**Which of the crystals with the rock-salt structure has the wanted Young's modulus**

The task is to find a crystal with a Young's modulus of 190.50 GPa, within 10.00 GPa, among 12 crystals with the rock-salt structure. Each candidate is calculated separately with PBE in CP2K. The volume per atom of each candidate has been calculated before. The table that follows reports these results.

| candidate | volume per atom (Å³) |
|---|---|
| LaSb | 35.3 |
| ScC | 12.8 |
| LaP | 27.9 |
| GaN | 9.8 |
| WC | 10.4 |
| YP | 22.8 |
| LaAs | 29.9 |
| HfGe | 20.1 |
| SnAs | 24.9 |
| LaN | 18.9 |
| TlCl | 35.0 |
| LaBi | 37.1 |

Among crystals with the rock-salt structure, a larger volume per atom has in earlier results mostly gone together with a lower Young's modulus. The search draws on this tendency.

1. Starting with LaN, we obtain 178.28 GPa.
2. The value lies below the target. A smaller volume per atom is called for, and ScC, at 12.8 Å³, gives 192.25 GPa.

This value is close enough to the target of 190.50 GPa. The search among the crystals ends here.